## Finding the strain along [010] under uniaxial stress that gives TaW (Cmmm) a target volume per atom

We look for the strain along [010] under uniaxial stress at which TaW (Cmmm) has a volume per atom of 17.13 Å³, within 0.01 Å³, and run PBE calculations in Quantum ESPRESSO 7.5 to find it. The data set contains runs at 0, +1, +2 and +3 % only.

Starting at 0 %, the calculation gives 17.01 Å³. The value so far is too low. Since stretching a crystal usually gives it more volume, the search moves to +1 %, which gives 17.07 Å³. A linear estimate from the last two runs puts the target near +2.0 %. We run at +2 %, the closest setting available, and obtain 17.14 Å³. With 17.14 Å³ at +2 %, the result lies within the tolerance, and the search ends after three runs.